Crystals that contain rubidium selected by their minimum direct gap

The aim is to find, among 10 crystals that contain rubidium, a crystal with a minimum direct gap of 5.0 eV, allowing 0.2 eV. Calculations with PBEsol in VASP are done for one candidate after another.

Earlier calculations provide the formation energy for all of the candidates, summarised in the table that follows.

| candidate | structure | formation energy (eV/atom) |
|---|---|---|
| Rb3YF6 | I4/mmm | -3.2403 |
| RbCu3S2 | C2/m | -0.4999 |
| Rb4HCl3 | P4/mmm | -1.5177 |
| Rb2TaNbO6 | Pm | -2.6305 |
| RbLaTiO4 | I4mm | -2.9671 |
| RbCl | CsCl type | -1.9450 |
| RbLiNb2O6 | R32 | -2.5346 |
| RbAuCl4 | P2_1/c | -0.9832 |
| RbTlBr4 | P2_1/c | -1.0329 |
| RbYCdN2 | P222 | -0.2892 |

Earlier results for crystals that contain rubidium show that those with a higher formation energy mostly have a smaller minimum direct gap. This trend guides the choice among the candidates.

Starting with RbAuCl4, we obtain a minimum direct gap of 1.4 eV. Being below the target, this result leads us to Rb3YF6, which has a lower formation energy of -3.2403 eV/atom. The calculation returns 5.1 eV. That crystal meets the target within the tolerance, so the search concludes here, having taken two runs.